## Point defects in crystals that contain iron screened for defect formation energy

Among 12 point defects in crystals that contain iron, I searched for one with a defect formation energy of 3.3 eV, within 0.1 eV. The calculations used r2SCAN in the unnamed plane-wave code, one candidate per run.

Each candidate's maximum shift of a host atom is known from earlier calculations, as follows:

| candidate | crystal structure | defect | max. shift of a host atom (Å) |
|---|---|---|---|
| FeTe2 | Pnnm | Li interstitial, cell of 25 atoms | 0.113 |
| Zr2Fe | I4/mcm | Zr interstitial, cell of 25 atoms | 0.390 |
| FeCu2SnSe4 | I-42m | C interstitial, cell of 33 atoms | 0.963 |
| FeS2 | Pnnm | Cu interstitial, cell of 25 atoms | 0.240 |
| KFeSe2 | C2/c | Se vacancy, cell of 31 atoms | 0.397 |
| FeCoNi2B4 | Pm | Fe-on-Ni antisite (site 2 of 2), cell of 32 atoms | 0.047 |
| ZrFe4P2 | P4_2/mnm | Fe vacancy, cell of 27 atoms | 0.132 |
| Fe9CoPt2 | P2/m | Fe vacancy (site 6 of 6), cell of 23 atoms | 0.078 |
| BiFeO3 | R3c | Bi-on-Fe antisite, cell of 30 atoms | 0.312 |
| LaFeSi | P4/nmm | Fe vacancy, cell of 23 atoms | 0.095 |
| Fe2NiPt | Cmmm | Pt vacancy, cell of 31 atoms | 0.101 |
| Al3Fe2 | I4/mmm | Al-on-Fe antisite, cell of 25 atoms | 0.155 |

I went by a trend seen in earlier results for point defects in crystals that contain iron. Those with a larger maximum shift of a host atom mostly have a higher defect formation energy.

The Fe-on-Ni antisite in FeCoNi2B4 came first. Its defect formation energy is 0.2 eV.

The value is too low. Next came the Zr interstitial in Zr2Fe, with a larger maximum shift of a host atom of 0.390 Å. That gives 3.6 eV.

The value is too high. Next came the Cu interstitial in FeS2, with a smaller maximum shift of a host atom of 0.240 Å. That gives 3.3 eV.

That matches the target of 3.3 eV. The search ends with this crystal, after three runs.